## Strain along [110] under uniaxial stress required for a target density of states near the Fermi level in Pt (fcc)

At which strain along [110] under uniaxial stress does the density of states near the Fermi level of Pt (fcc) come to 1.66 states/eV per atom, to within 0.01 states/eV per atom? Calculations with PBEsol in GPAW are used to find out. Runs are limited to 0, +1.5, +3 and +4.5 %.

A first calculation at 0 % yields 1.78 states/eV per atom.

Because the first run was made at an end setting and gave a value above the target, the search can continue on one side only. The next run uses +3 % and gives 1.73 states/eV per atom.

Continuing in the same direction, a run at +4.5 % gives 1.66 states/eV per atom.

The result is within the tolerance, so no further runs are needed. Total: three runs.